Biaxial strain in the (001) plane as a handle on the maximum atomic spin moment of Mn3AgN (P-4m2)

At which biaxial strain in the (001) plane does the maximum atomic spin moment of Mn3AgN (P-4m2) come to 2.80 μB, within 0.02 μB? Calculations with PBEsol in VASP answer this. Runs can only be set up at the following settings: -2, -1, 0, +1 and +2 %.

The first run, at 0 %, gives 2.89 μB.
At this point the result is too high, but one run cannot show the direction. A second run at -1 % yields 2.81 μB.
Since this is within the tolerance, no further runs are needed. In total the search took two runs.